## Tuning the density of AlCu (CsCl type) through the pressure

For AlCu (CsCl type), the pressure is to be found at which the density comes to 5.769 g/cm³, with a tolerance of 0.020 g/cm³. The runs are done with PBE in GPAW. Only the settings 0, 2, 4, 6 and 8 GPa can be used for the runs.

At 6 GPa, a value of 5.847 g/cm³ is found in the first run.

Because pressure raises the density, a value that is too high indicates on which side the next setting should lie. The setting 4 GPa was taken and yielded 5.763 g/cm³.

The target of 5.769 g/cm³ is reached within the tolerance. No further settings were tried.

By interpolation between runs, the exact value of 5.769 g/cm³ corresponds to about 4.14 GPa.